## Finding the biaxial strain in the (100) plane that gives Ba2ZrTiO6 (P4/mmm) the wanted volume per atom

The question here is at which biaxial strain in the (100) plane the volume per atom of Ba2ZrTiO6 (P4/mmm) reaches 13.59 Å³, within 0.03 Å³. We answer it with rigid-ion Morse calculations in LAMMPS 22 Jul 2025. Only a fixed set of settings is available for runs, namely -1, 0, +1 and +2 %.

Our first run is at 0 %, with a result of 13.77 Å³. The value so far is too high. Since stretching a crystal usually gives it more volume, the next setting to try is −1 %, and it gives 13.58 Å³. That lands within the tolerance, so we are done after two runs. Interpolating between the runs, we would expect exactly 13.59 Å³ at about −0.95 %.